The aim of this experiment is to find the biaxial strain in the (0001) plane at which SnSeS (P6_3mc) has a band gap of 0.43 eV, with a tolerance of 0.01 eV. The runs use rev-vdW-DF2 in VASP. Calculations are available only at the following settings: 0, +1, +2 and +3 %.

A first calculation at +1 % returns 0.50 eV.

This is too high. One run does not show which way to move, so a second run is made at +2 %. It gives 0.42 eV. With this the target of 0.43 eV is met within the tolerance, and the search is complete.